Runs with PBEsol in GPAW are used to find the biaxial strain in the (001) plane at which Ag3Pt (Cu3Au type) has a density of 13.241 g/cm³, to within 0.006 g/cm³. Calculations are available only at the following settings: 0, +0.75, +1.5 and +2.25 %.

Starting at 0 %, the result is 13.364 g/cm³. The next run uses +1.5 % and gives 13.284 g/cm³. This choice follows from the value so far being too high, since stretching a crystal usually lowers its density. Drawing a straight line through the last two results gives about +2.31 % for the target. The run is made at +2.25 %, the nearest available setting, and yields 13.237 g/cm³. That is close enough to 13.241 g/cm³, and no further runs are made. In total three runs were needed.

The following table gives each of these runs in turn, in the order in which they were carried out.

| strain (%) | density (g/cm³) |
|---|---|
| 0 | 13.364 |
| 1.5 | 13.284 |
| 2.25 | 13.237 |